Target: a band gap of 2.86 eV ± 0.01 eV for ZnS (wurtzite). Runs with r2SCAN in VASP vary the strain along [0001] under uniaxial stress until the target is met. All structures were relaxed with PBEsol before these calculations. Runs are possible only at -1, -0.5, 0, +0.5 and +1 %.

A run at 0 % opens the search with 2.89 eV. This exceeds the target, but one result cannot say which way to move. A second run at -0.5 % gives 2.92 eV. The last two runs, joined by a straight line, point to about +0.50 %. The next run, at +0.5 %, the nearest available setting, gives 2.86 eV. With this result inside the tolerance, the search ends. It takes three runs in all.